## Finding the thickness of a film with (110) faces at which SrCaTe2 (P4/mmm) reaches a target band gap

This search varies the thickness of a film with (110) faces for SrCaTe2 (P4/mmm) until its band gap comes within 0.006 eV of 2.157 eV. Each run uses r2SCAN in the unnamed plane-wave code. Runs are possible only at 9.7, 12.9, 16.2 and 19.4 Å.

The first run, at 12.9 Å, gives 2.225 eV. That is too high. One run does not show which way to go, so a second run follows at 19.4 Å. It gives 2.153 eV. This meets the target of 2.157 eV within the tolerance, and the search stops.